### Locating the strain along [111] under uniaxial stress at which Li3Sb (Fm-3m) attains a prescribed volume per atom

The question here is at which strain along [111] under uniaxial stress the volume per atom of Li3Sb (Fm-3m) reaches 16.70 Å³, within 0.02 Å³, and calculations with PBEsol in Quantum ESPRESSO 7.5 are used to answer it. At our disposal are runs at the settings -2.25, -1.5, -0.75 and 0 % and at no others, and it is within this set that the answer has to be found.

We begin at 0 %, where the calculation gives 17.08 Å³. It is known that stretching a crystal usually gives it more volume. With the current value too high, this fixes the side on which the search must continue, and the run with -1.5 % returned 16.84 Å³. On a linear estimate based on the last two runs the target lies at roughly -2.38 %. Of the settings available, -2.25 % comes closest, and there the result is 16.71 Å³. This lies within the tolerance, and the search ends here.